**Ca2TaSbO6 (I4/m): minimum direct gap against pressure**

This search varies the pressure for Ca2TaSbO6 (I4/m). The target is a minimum direct gap of 2.24 eV, give or take 0.01 eV. The calculations use HSE03 in the unnamed code. Before these calculations, the structures had been relaxed with PBE. The settings available for runs are 0, 2, 4 and 6 GPa, and no others.

The first run, at 0 GPa, gives 2.44 eV. The first run sat at the edge of the available settings. Its value came out too high. All remaining candidates lie on one side, and 4 GPa is next. It yields 2.31 eV. A straight line through the two latest points suggests 6.2 GPa. Running at 6 GPa, as close as the settings allow, gives 2.24 eV. This is close enough to the target of 2.24 eV. The search is complete.